Target: a transverse strain of -0.6 % for ZrPtS4 (P2/m), within 0.1 %. Setting varied: strain along [010] under uniaxial stress. Method: PBE+D3(BJ) in VASP. Only the settings -2, -1, +1 and +2 % can be used here, so any value in between has to be judged from these runs.

The first run, at -1 %, gives 0.3 %.

The current value is too high, and a crystal that is stretched in one direction usually shrinks across it. This points to +1 % as the next setting. The run gives -0.3 %.

The last two runs suggest, by a straight line, a setting of about +2.0 %. At +2 %, the closest available, the result is -0.6 %.

This is acceptably close to the target of -0.6 %, so the search is complete.